Tuning the minimum direct gap of PbSe (Cmcm) by number of layers

We seek the number of layers for which the minimum direct gap of PbSe (Cmcm) equals 0.98 eV within 0.02 eV. The calculations are done with rev-vdW-DF2 using Quantum ESPRESSO 7.5. Only the settings 1, 2, 3 and 4 layers were available for the runs.

We begin at 1 layer. The result is 1.39 eV.

Since the first setting lies at one end of the range, a result that is too high leaves only one side open. The search moves to 2 layers. This run gives 1.11 eV.

Moving further in the same direction, we run at 3 layers. It returns 0.99 eV.

This value meets the target of 0.98 eV within the tolerance. The search is complete.